# Memo: strain along [010] under uniaxial stress needed to reach a target volume per atom for Si5GeN8 (Pm)

Question: at which strain along [010] under uniaxial stress does the volume per atom of Si5GeN8 (Pm) reach 10.777 Å³, within 0.010 Å³? Calculations with r2SCAN in VASP are used to answer it. Runs are available only at -1, 0, +1 and +2 %.

At +2 %, the starting point, the result is 10.840 Å³.

The value so far is too high. Since stretching a crystal usually gives it more volume, the next run moves to +1 %, which gives 10.773 Å³.

That is within tolerance of the target, so the search stops here.

An exact value of 10.777 Å³ would correspond to roughly +1.06 %, interpolated between runs.